The mean nearest-neighbour distance of MgZn2CdS4 (P3m1) is to be brought to 2.3602 Å, with a tolerance of 0.0008 Å, by varying the strain along [0001] under uniaxial stress. All values are obtained from PET-OMAD-S calculations in UPET 0.3.1. It is assumed that runs are possible at -3, -2, -1 and 0 % and at no other settings.

A starting value of 2.3546 Å is obtained at -2 %. The next setting is fixed by the observation that stretching a crystal usually moves its atoms apart. As the present value is too low, the run is made at 0 %. It gives 2.3622 Å. Since the target falls between the values obtained at -2 % and 0 %, an intermediate setting, -1 %, is chosen. The result is 2.3583 Å. The target 2.3602 Å lies between the results for the neighbouring settings -1 % and 0 %, but neither result falls within the tolerance. The closest is obtained with -1 %, namely 2.3583 Å. A straight line between the two results reaches the target at about -0.5 %.